## Screening films with (100) faces for a given ionisation energy

Using LDA in SIESTA 5.4.2, the ionisation energy is calculated for candidates from a set of 13 films with (100) faces, one after another, until one reaches 8.094 eV within 0.200 eV. The table below lists the mean nearest-neighbour distance of each candidate, taken from earlier calculations.

| candidate | crystal structure | film | mean nearest-neighbour distance (Å) |
|---|---|---|---|
| GeO2(100) | rutile | 11.2 Å | 1.8631 |
| BaZnAsF(100) | P4/nmm | 4.2 Å | 2.4788 |
| SnO2(100) | rutile | 4.8 Å | 2.0262 |
| K5Ba2Sb3(100) | I4/mmm | 11.6 Å | 3.4079 |
| ZnO(100) | P4_2/mnm | 5.5 Å | 1.8515 |
| HfO2(100) | P4_2/nmc | 3.5 Å | 1.9639 |
| TiO2(100) | rutile | 6.9 Å | 1.8585 |
| ZnSiO3(100) | C2/m | 17.6 Å | 1.7922 |
| Al2Ga2In2As3P3(100) | – | 8 Å, P at the surface | 2.4128 |
| Cd3Br4F2(100) | I4/mmm | 15.8 Å | 2.3947 |
| HfTiO4(100) | I-4m2 | 5.8 Å | 1.8759 |
| Ca4SbPO(100) | I4mm | 4.5 Å | 2.4708 |
| Sc5InN6(100) | C2/m | 6.8 Å | 2.1915 |

Among films with (100) faces, a larger mean nearest-neighbour distance has mostly gone with a lower ionisation energy in earlier results, and the search makes use of this. The first candidate is Al2Ga2In2As3P3(100), whose ionisation energy comes out as 5.264 eV. The value falls short of the target. The next choice is TiO2(100), which has a smaller mean nearest-neighbour distance of 1.8585 Å, and the calculation gives 7.965 eV. That result is within the tolerance, so this is the crystal that was sought.